To identify which of 14 crystals that contain gallium has a volume per atom of 16.4 Å³ within 0.8 Å³, we compute the volume per atom of individual candidates sequentially with PET-OMAD-S in UPET.

Known values of mean atomic mass for the candidates are given below.

```
candidate            mean atomic mass (u)
AlGa3AsN3 (P3m1)                       44
Ga7BP8 (Pm)                            47
Y7GaN8 (P-6m2)                         50
AlGa2Sb3 (Imm2)                        89
La2GaBiBr3 (P4/mmm)                   114
Ga2In2Sb3As (R3m)                     101
Ga2In4As3N3 (Cm)                       72
GaCuRu (I4mm)                          78
GaIn5Sb6 (P3m1)                       115
AlGa6Sb2As5 (Cm)                       76
Ga7BAs8 (Pm)                           69
Ga4As3P (Pmm2)                         67
Ga5As3P2 (Imm2)                        64
Ga2PN (R-3m)                           46
```

Within crystals that contain gallium, a higher mean atomic mass has mostly been found together with a larger volume per atom in previous results, and this observation informs which candidate is examined next.

1. We begin with AlGa6Sb2As5, for which the volume per atom comes out as 24.3 Å³.
2. With the result too high, Y7GaN8 is selected for its lower mean atomic mass (50 u). Its calculated value is 16.2 Å³.

Its result meets the target of 16.4 Å³, so this is the crystal that was looked for.